### Tuning the mean nearest-neighbour distance of Al2Ga3InAs6 (P3m1) by biaxial strain in the (11-20) plane

Goal: find the biaxial strain in the (11-20) plane at which Al2Ga3InAs6 (P3m1) has a mean nearest-neighbour distance of 2.4488 Å, within 0.0010 Å. We use GFN1-xTB calculations in tblite 0.8.0. Values are available at -1, -0.5, 0, +0.5 and +1 %. Other settings have no entries.

We start at +0.5 %. This gives 2.4641 Å. The last value was too high. It is known that stretching a crystal usually moves its atoms apart. The next run therefore uses 0 %, and the result is 2.4585 Å. A linear estimate from the last two runs gives about -0.87 %. We run at the nearest setting, -1 %, and get 2.4492 Å. The result is within the tolerance, so no further run is needed.